We look among 12 crystals of space group P6/mmm for one with a density of 8.482 g/cm³, within 0.500 g/cm³. The candidates are calculated one after the other with BLYP, using the unnamed plane-wave code. As a guide, the table below shows the mean atomic mass of each candidate, known beforehand.

```
candidate  mean atomic mass (u)
B                            11
Cr                           52
Mg                           24
Pd                          106
Pt                          195
K                            39
Ca                           40
Ni                           59
Rh                          103
Hf                          178
Nb                           93
Sc                           45
```

Within crystals of space group P6/mmm, earlier calculations suggest that a higher mean atomic mass usually comes with a higher density. That tendency guides which candidate is tried next.

First, K is calculated, giving 0.848 g/cm³. Since the value falls short of the target, the next candidate should have a higher mean atomic mass. This is Pd, at 106 u, which yields 10.560 g/cm³. The last two results, taken on a straight line, point to a mean atomic mass of about 92 u. We therefore take Nb, whose mean atomic mass of 93 u is nearest, and obtain 8.017 g/cm³. This is the crystal that was sought, so the search stops after three runs.